The target is a density of 4.7 g/cm³, within 0.1 g/cm³. The candidates are 13 crystals of space group P2/m that contain sulfur. Each run uses PBE+D3(BJ) in GPAW on one candidate. Each candidate appears below with its known mean atomic mass.

```
candidate	mean atomic mass (u)
ZrSeS	67.42
ZrHf2TiS8	62.71
HfVS4	59.61
SnSeS	76.58
WMoS4	68.01
Mo2SeS3	61.18
TaNbS4	67.02
Zr3TaS8	59.26
Bi2SeS2	112.21
VBiS4	64.69
TiSnSe2S2	64.77
HfSnS4	70.91
TaSnSe2S2	86.95
```

Within crystals of space group P2/m that contain sulfur, the density is mostly higher where the mean atomic mass is higher. This rule from earlier results directs the search.

A first calculation for Bi2SeS2 yields a density of 7.1 g/cm³.

The target is lower than this. A lower mean atomic mass is needed. TiSnSe2S2, with 64.77 u, yields 4.9 g/cm³.

The straight line through the last two results points to a mean atomic mass of about 60.46 u. The next candidate is Mo2SeS3, at 61.18 u. Its value is 5.7 g/cm³.

The result for Mo2SeS3 moved away from the target, against the rule of thumb. So the mean atomic mass is not all that counts. The search goes on. Since the value is too high, a candidate with a lower mean atomic mass is chosen next. This is Zr3TaS8, whose mean atomic mass is 59.26 u, and its result is 4.7 g/cm³.

This is within the tolerance. This crystal is the one sought.